Which of 10 crystals of space group I4/mcm has a formation energy of -0.518 eV/atom within 0.100 eV/atom? Formation energy is calculated one candidate at a time with LDA in GPAW 26.7.0. Each candidate's mean nearest-neighbour distance is already known from earlier calculations:

```
candidate  mean nearest-neighbour distance (Å)
InTlTe2                                 2.9685
Cd2Au                                   2.7936
Hf2Ga                                   2.7384
InS                                     2.6567
MgTiO3                                  1.9659
SrHfO3                                  2.1557
CaTiO3                                  2.0181
Na2Au                                   2.9003
TlS                                     2.7184
SrTiO3                                  2.0669
```

Previous results for crystals of space group I4/mcm mostly pair a larger mean nearest-neighbour distance with a higher formation energy, and candidates are chosen accordingly.

Candidate 1 is SrHfO3, with a formation energy of -3.721 eV/atom. Since the target is undershot, the next candidate is Na2Au, whose mean nearest-neighbour distance is larger at 2.9003 Å, and it returns -0.260 eV/atom. By a straight line through the last two results, the target lies near a mean nearest-neighbour distance of 2.8448 Å. Cd2Au, at 2.7936 Å, comes nearest and gives -0.119 eV/atom. The result for Cd2Au runs against the rule of thumb, showing that more than mean nearest-neighbour distance matters. The search continues. Since the result was above the target, I moved to a smaller mean nearest-neighbour distance and tried InS (2.6567 Å), which gave -0.504 eV/atom. Close enough to -0.518 eV/atom, so this is the crystal sought.